Finding a crystal with a given density among crystals that contain silicon

The task is to find which of 12 crystals that contain silicon has a density of 3.8 g/cm³, give or take 0.1 g/cm³. Each candidate is calculated in turn with GFN1-xTB, using tblite.

Each candidate comes with a known mean atomic mass, as listed here.

| candidate | structure | mean atomic mass (u) |
|---|---|---|
| Si3Ge2PbC2 | R3m | 58 |
| ZrSi2N4 | P2_1/m | 29 |
| Si4Ge5Sn | Imm2 | 59 |
| Si6GeSn | Pm | 45 |
| Si4Ge6SnPb | P1 | 73 |
| Si2Ge4SnPb | I-4 | 84 |
| Si3Sn4Pb | Pmm2 | 96 |
| Si5Ge3Sn2 | R3m | 60 |
| Si9Sn | I-4 | 37 |
| Si3Sn | I-42d | 51 |
| Si5Ge5SnC | Pm | 53 |
| SiGe5 | P-62m | 65 |

For crystals that contain silicon, earlier results suggest a useful rule: where the mean atomic mass is higher, the density is mostly higher too. This helps decide which candidate to try.

The calculation for Si4Ge6SnPb, the first candidate, gives 4.8 g/cm³. The last result lies above the target, which calls for a lower mean atomic mass. The candidate Si3Sn, at 51 u, yields 4.8 g/cm³. To bring the value down toward the target, we take ZrSi2N4, with a lower mean atomic mass of 29 u. Its result is 3.8 g/cm³. This result is within the tolerance, and so this crystal is the answer to the search.